## The volume per atom of NbCu3S4 (P-43m) as a function of share of S replaced by Se

At what share of S replaced by Se does the volume per atom of NbCu3S4 (P-43m) reach 23.5 Å³ within 0.1 Å³? Runs with PBE in VASP 6.6.1 settle this. Calculations are available only at 0, 25, 50, 75 and 100 %, so the answer must be chosen from these settings.

The search begins at 50 % with a value of 22.3 Å³. This is too low, and one run does not show which way to go, so a second run follows at 75 %. It gives 22.9 Å³.

Still short of the target, the search continues in the same direction at 100 %, which yields 23.5 Å³. The result is within the tolerance, which ends the search after three runs.

The table below lists all runs described above, in the order in which they were performed.

```
share replaced (%)  volume per atom (Å³)
50                                  22.3
75                                  22.9
100                                 23.5
```